**Finding the share of In replaced by Ga for a target mean nearest-neighbour distance in AlIn3O6 (R3)**

For AlIn3O6 (R3), the share of In replaced by Ga is varied until the mean nearest-neighbour distance reaches 1.94 Å, within 0.01 Å. Each value comes from LDA in Quantum ESPRESSO. Runs are only possible at the settings 0, 33.3, 66.7 and 100 %.

The first run, at 0 %, gives 1.98 Å. 33.3 % is tried next and gives 1.94 Å. It was the only direction left, because the first run used an extreme setting and its value was too high. With 1.94 Å at 33.3 %, the target of 1.94 Å is reached after two runs.